The share of I replaced by Br at which the volume per atom of BiI (C2/m) reaches 38.5 Å³, within 0.2 Å³, was determined from MACE-MPA-0+D3(BJ) calculations performed with MACE. The available settings are restricted to 0, 25, 50, 75 and 100 %.

A first run at 25 % gave 39.0 Å³. The first result is above the target, so a second point at 75 % was calculated to find the direction of change. A value of 36.9 Å³ was obtained. Since the target is bracketed by the runs at 25 % and 75 %, a run at 50 %, between the two, was performed, yielding 38.1 Å³. No setting was found that meets the tolerance. The results for 25 % and 50 %, two neighbouring settings, lie on either side of 38.5 Å³. With 38.1 Å³, 50 % comes closest. Interpolating linearly between the two results gives an estimate of about 39 %.